**Selection by ionisation energy among films that contain scandium**

Among 16 films that contain scandium, the one with an ionisation energy of 7.1 eV, within 0.1 eV, is sought. Candidates are calculated one after another with PBE, using CP2K. Before these calculations, the structures had been relaxed with PBEsol. The candidates and their band gaps, taken from earlier calculations, are as follows.

| candidate | crystal structure | film | band gap (eV) |
|---|---|---|---|
| YSc4InN6(110) | – | 9 Å, In at the surface | 0.46 |
| ScNbO4(001) | P2/c | 7.6 Å | 2.77 |
| Sc5Al3In2N10(11-20) | – | 8 Å, In at the surface | 0.30 |
| Sc4GaN5(110) | C2/m | 11.9 Å | 0.74 |
| Sc3AlInN5(110) | I4mm | 8.9 Å | 0.86 |
| Sc2O3(0001) | P-3m1 | 5.5 Å | 3.98 |
| YSc2In2N5(010) | Immm | 7.0 Å | 0.81 |
| CaSc2ZrO6(010) | P2_1/c | 5.1 Å | 3.45 |
| ScN(001) | rock salt | 4.5 Å | 0.47 |
| ScInPN(11-20) | R3m | 3.8 Å | 1.92 |
| YSc3InN5(110) | I4mm | 6.9 Å | 0.89 |
| ScAlMgO4(11-20) | R3m | 8.1 Å | 3.71 |
| ScAlN2(110) | P4/mmm | 4.3 Å | 1.12 |
| Sc2InN3(10-10) | P-3m1 | 11.1 Å | 0.30 |
| Sc2Si2O7(110) | C2/m | 5.1 Å | 3.70 |
| Sc2TeSe2(100) | I-4m2 | 8.2 Å | 0.30 |

In selecting candidates, use was made of the observation that films that contain scandium with a larger band gap mostly have a higher ionisation energy, according to earlier results.

The search begins with Sc4GaN5(110), which gives 3.5 eV.

Since the result is too low, Sc2O3(0001) is chosen next for its larger band gap of 3.98 eV. Its calculated value is 7.2 eV.

This crystal is therefore the one sought.